The question here is at which pressure the lattice parameter c of Al2Ga2Se3S (P3m1) comes within 0.080 Å of 30.775 Å. I answered it with rev-vdW-DF2 calculations in Quantum ESPRESSO. Only the settings 0, 1, 2, 3 and 4 GPa are open to calculation here.

My first run was at 0 GPa, and the result is 32.160 Å. So far the value is too high. Since pressure usually shortens the lattice parameters, I moved to 1 GPa, which gives 31.532 Å. Drawing a straight line through the last two points puts the target at about 2.2 GPa. At 2 GPa, the closest available setting, the result is 31.067 Å. A straight line through the two latest runs points to about 2.6 GPa. The nearest available setting is 3 GPa, where I obtained 30.730 Å. That result lies close enough to the target of 30.775 Å, and the search stops after four runs.